For Mo4Te3SeS4 (Pm), a density of 6.19 g/cm³ is wanted, within 0.01 g/cm³. The biaxial strain in the (001) plane that gives it is found from r2SCAN+D3(BJ) calculations in VASP 6.6.1. The runs are limited to -0.5, 0, +0.5 and +1 %.

At -0.5 %, a first value of 6.33 g/cm³ is obtained. The present value is too high. The side to search is set by a known relation: stretching a crystal usually lowers its density. Accordingly +0.5 % is used. It yields 6.23 g/cm³. The target is placed at about +0.90 % by a straight line through the last two runs. The run at +1 %, the nearest setting, gives 6.19 g/cm³. This is within the tolerance, and the search ends.